Finding the biaxial strain in the (100) plane that gives Cd4HgTe3Se2 (Imm2) a set density

Using r2SCAN in VASP, we searched for the biaxial strain in the (100) plane giving a density of 5.981 g/cm³ for Cd4HgTe3Se2 (Imm2), to within 0.006 g/cm³. The search was limited to the settings for which runs were possible, namely -1, -0.5, 0, +0.5 and +1 %.

The search began at −1 %, with a result of 6.108 g/cm³. Because stretching a crystal usually lowers its density, and the value so far was too high, we moved to 0 %. It gave 6.045 g/cm³. A linear estimate from the last two runs put the target near +1.02 %, so we ran at +1 %, the closest setting available. It gave 5.980 g/cm³. That result lay close enough to the target of 5.981 g/cm³, so no further runs were made.